# Finding the biaxial strain in the (001) plane that gives CdAs2 (I4_122) a target density

I look for the biaxial strain in the (001) plane at which the density of CdAs2 (I4_122) comes to 5.703 g/cm³, within 0.010 g/cm³, using PBEsol in VASP 6.6.1. Runs were possible only at 0, +1, +2 and +3 %, so the answer is limited to these settings.

At 0 %, the first result is 5.886 g/cm³.

The value so far is too high. Since stretching a crystal usually lowers its density, I moved to +2 %, which gave 5.746 g/cm³.

A linear estimate from the last two runs puts the target near +2.6 %, so I run at +3 %, the closest available setting. It gives 5.677 g/cm³.

The closest result I obtained is 5.677 g/cm³, for +3 %. It is not within the tolerance of the target. The neighbouring settings +2 % and +3 % bracket 5.703 g/cm³, and a straight line between their results crosses it at about +2.6 %.